# Crystals of space group R3m: selection by density

This entry seeks a crystal with a density of 4.204 g/cm³, within 0.300 g/cm³, among 12 crystals of space group R3m. Each candidate is calculated in turn with PBEsol, using the unnamed plane-wave code. The mean atomic mass of each candidate is already known and is listed below.

<table>
<tr><th>candidate</th><th>mean atomic mass (u)</th></tr>
<tr><td>ZrSiC2</td><td>35.83</td></tr>
<tr><td>Si5Ge2Sn</td><td>50.55</td></tr>
<tr><td>In4TeSeC2</td><td>86.23</td></tr>
<tr><td>Ni3Ag4Ir</td><td>99.97</td></tr>
<tr><td>AlGa4P4N</td><td>44.38</td></tr>
<tr><td>CeB3C3</td><td>29.80</td></tr>
<tr><td>Si4GeSn5</td><td>77.85</td></tr>
<tr><td>Si3Ge4C</td><td>48.35</td></tr>
<tr><td>TiWN</td><td>81.90</td></tr>
<tr><td>In5Sb3P2</td><td>100.13</td></tr>
<tr><td>Zn2SeS</td><td>60.45</td></tr>
<tr><td>AlInAsN</td><td>57.68</td></tr>
</table>

For crystals of space group R3m, earlier calculations indicate that the density is mostly higher where the mean atomic mass is higher. The selection of candidates follows this trend.

The search begins with Si4GeSn5, which gives 4.762 g/cm³. With the result above the target, Zn2SeS follows, having a mean atomic mass of 60.45 u, which is lower. Its result is 4.838 g/cm³. Against expectation, the result for Zn2SeS is further off, and the mean atomic mass alone cannot be relied upon. With the result above the target, AlInAsN follows, having a mean atomic mass of 57.68 u, which is lower. Its result is 5.131 g/cm³. With AlInAsN, the search moves away from the target despite the rule of thumb, indicating that more than the mean atomic mass matters. With the result above the target, Si3Ge4C follows, having a mean atomic mass of 48.35 u, which is lower. Its result is 4.264 g/cm³. As the value meets the target of 4.204 g/cm³ within the tolerance, the search ends with this crystal.